At which biaxial strain in the (0001) plane does the density of VSn2Se3S3 (P3m1) reach 5.406 g/cm³, within 0.010 g/cm³? PBE+D3(BJ) calculations in VASP 6.6.1 answer this. Only the settings -3, -2, -1 and 0 % can be computed.

The first run, at -1 %, gives 5.270 g/cm³. The current value is too low, and stretching a crystal usually lowers its density. This points to -3 % as the next setting. It gives 5.406 g/cm³. This is within the tolerance, so the search ends.